The question was which of 10 crystals of space group P3m1 has a mean nearest-neighbour distance of 2.72 Å, to within 0.04 Å. I calculated the mean nearest-neighbour distance for one candidate at a time with PET-MAD-S 1.6 in UPET. For guidance, the table below gives the known mean atomic mass of each candidate.

```
candidate     mean atomic mass (u)
Y2MgAg2Sn                       89
TaW2Mo3C6                       76
Ga2SiTe                         74
KLaZnH6                         28
YAl3N4                          28
TaWN                           126
TaNbC                           95
Hg3Pb3Te4Se2                   158
HgSiBi2                        162
Ga6PN5                          43
```

Earlier results for crystals of space group P3m1 show that those with a higher mean atomic mass mostly have a larger mean nearest-neighbour distance, and I used that to guide the choice. For Ga2SiTe, the first candidate, the mean nearest-neighbour distance came out as 2.48 Å. The value falls short, which calls for a higher mean atomic mass. TaNbC, with 95 u, gave 2.19 Å. With TaNbC the search went backwards, despite the rule of thumb, so the mean atomic mass evidently isn't everything. Since the result is below the target, I picked HgSiBi2, whose mean atomic mass is higher, at 162 u. It came out at 2.74 Å. So this is the crystal in question, and the search ended after three runs.